Among 12 crystals that contain tin, we searched for one with a c-axis thermal expansion coefficient at 300 K of 15 ×10⁻⁶/K, within 1 ×10⁻⁶/K, calculating the c-axis thermal expansion coefficient at 300 K with PBEsol in VASP for one candidate at a time.

Earlier calculations had provided the formation energy for every candidate, as summarised in the following table.

```json
[
  {"candidate": "SnPb2Se3 (P-3m1)", "formation energy (eV/atom)": -0.5072},
  {"candidate": "SrGaSnH (P3m1)", "formation energy (eV/atom)": -0.5105},
  {"candidate": "Ti2Sn (P6_3/mmc)", "formation energy (eV/atom)": -0.4064},
  {"candidate": "Si5Sn (P3m1)", "formation energy (eV/atom)": 0.0999},
  {"candidate": "Si3Sn (P3m1)", "formation energy (eV/atom)": 0.1363},
  {"candidate": "PbSnS2 (R-3m)", "formation energy (eV/atom)": -0.4999},
  {"candidate": "SnO2 (I4_1/amd)", "formation energy (eV/atom)": -1.7014},
  {"candidate": "Cd2SnS3 (P-3m1)", "formation energy (eV/atom)": -0.5114},
  {"candidate": "SnC (wurtzite)", "formation energy (eV/atom)": 0.7478},
  {"candidate": "Cs2HgSnTe4 (I-42m)", "formation energy (eV/atom)": -0.5736},
  {"candidate": "CuSn (NiAs type)", "formation energy (eV/atom)": -0.0657},
  {"candidate": "Au2SnBi (P-6m2)", "formation energy (eV/atom)": -0.1228}
]
```

Previous results on crystals that contain tin showed the formation energy and the c-axis thermal expansion coefficient at 300 K mostly moving in opposite directions, those with a higher formation energy having a smaller c-axis thermal expansion coefficient at 300 K. This guided the search.

1. We began with SnPb2Se3, which gave 18 ×10⁻⁶/K.
2. As the result was too high, Ti2Sn followed, with a higher formation energy of -0.4064 eV/atom. It gave 15 ×10⁻⁶/K.

The search among crystals ended here, as this candidate matched the target within the tolerance.